At which biaxial strain in the (010) plane does the density of Mn2FeNi4Pt (Pmm2) reach 10.876 g/cm³? A deviation of 0.030 g/cm³ is allowed. The runs use PBEsol in VASP 6.6.1. The settings at which a calculation may be performed are restricted to -3, -1.5, 0, +1.5 and +3 %.

At −1.5 %, the first run yields 10.937 g/cm³. So far the result was too high. It is known that stretching a crystal usually lowers its density. That pointed to 0 % as the next setting. The run gave 10.798 g/cm³. Between −1.5 % and 0 % there is no other setting. The target, 10.876 g/cm³, falls between their results. Neither is close enough. The best result is 10.937 g/cm³, from −1.5 %. Interpolating linearly gives an estimate of about −0.8 %.